This search determines the pressure that brings the isotopically pure lattice thermal conductivity at 300 K of GaAl3N4 (P-43m) to 129.72 W/(m K), within 3.00 W/(m K). Calculations use PET-OMat-S and are performed in UPET 0.3.1. Runs are available only at the following settings: 0, 5, 10 and 20 GPa.

Run 1, at 0 GPa: 109.19 W/(m K). First run: boundary setting, value too low. Consequently only one direction is open. The next run, with 5 GPa, returns 130.55 W/(m K).

This is within the tolerance, and the search ends. An interpolated estimate for reaching exactly 129.72 W/(m K) is 4.81 GPa.